## Finding a target electron affinity for WMo2S6 (single layer) by varying the biaxial strain in its plane

At which biaxial strain in its plane does the electron affinity of WMo2S6 (single layer) reach 4.405 eV, within 0.030 eV? We answer this with calculations using RPBE+SOC in GPAW 26.7.0. The structures used here were relaxed beforehand with PBE, another method. Runs are available at 0, +1.2, +2.4 and +3.6 % and at no other settings.

To begin, we try 0 %. The result is 4.199 eV.

The value from the first run, made at the end of the range, is too low. The remaining settings all lie on one side, so +1.2 % comes next. It yields 4.387 eV.

This result is close enough to the target, so the search stops after two runs.